# Tuning the maximum zone-centre phonon frequency without LO shift of Na3Y3Se5S (Cm) by pressure

At which pressure does the maximum zone-centre phonon frequency without LO shift of Na3Y3Se5S (Cm) come to 240 cm⁻¹, to within 1 cm⁻¹? This question is addressed through PBEsol calculations carried out in the unnamed plane-wave code. Calculations can be carried out only at the following settings: 0, 1, 2 and 4 GPa.

The initial run was made at 1 GPa and produced 245 cm⁻¹.
This value is too high, and a single run does not show in which direction to proceed. A second run was therefore made at 4 GPa, giving 258 cm⁻¹.
On a straight-line estimate through the last two results, the target lies at about -0.2 GPa. The next run was therefore made at 0 GPa, the nearest possible setting, and gave 241 cm⁻¹.
This lies within the tolerance of the target, and the search is concluded after three runs.